**Search among crystals that contain yttrium for a specified density of states near the Fermi level**

The aim of this search is to identify, among 9 crystals that contain yttrium, one whose density of states near the Fermi level equals 0.48 states/eV per atom to within 0.03 states/eV per atom. Each candidate was calculated individually with the unnamed code at the r2SCAN level. The table below gives the mean nearest-neighbour distance of each candidate, taken from earlier calculations.

| candidate | mean nearest-neighbour distance (Å) |
|---|---|
| YH3 (Fm-3m) | 2.23 |
| Y2AlSi2 (Immm) | 2.69 |
| Y4GaAgHg2 (R-3m) | 3.14 |
| YGaPt2 (P6_3/mmc) | 2.70 |
| Y3Zn2Ag (P4/mmm) | 3.09 |
| Y3MgN (Pm-3m) | 2.64 |
| YTiGa (P4/nmm) | 2.84 |
| YWO4 (Cmmm) | 2.00 |
| YC6 (Pm-3m) | 1.54 |

For crystals that contain yttrium, earlier calculations indicate that the density of states near the Fermi level is mostly higher where the mean nearest-neighbour distance is larger. This relation informed the order in which candidates were examined.

We began with YH3, obtaining a density of states near the Fermi level of 0.06 states/eV per atom. As the result falls short of the target, we turned to Y3Zn2Ag, whose mean nearest-neighbour distance is larger (3.09 Å). The calculated value is 0.77 states/eV per atom. From the last two results, a linear estimate gives a mean nearest-neighbour distance of approximately 2.74 Å. Among the candidates not yet calculated, YGaPt2 (2.70 Å) is nearest, and its value is 0.50 states/eV per atom. This is the crystal sought, identified after three runs.